The question is at which pressure the lattice parameter a of Ce2AlRuO6 (P4/mmm) reaches 5.3563 Å, within 0.0040 Å. I approached it with PBEsol calculations in VASP 6.6.1. It should be said that the calculations are restricted to 0, 2.5, 5 and 10 GPa.

At 10 GPa, the calculation gives 5.3172 Å.
At this point the result is too low. It is known that pressure usually shortens the lattice parameters, so the search moves to 5 GPa. This gives 5.3546 Å.
This meets the target within the tolerance. The search is complete after two runs.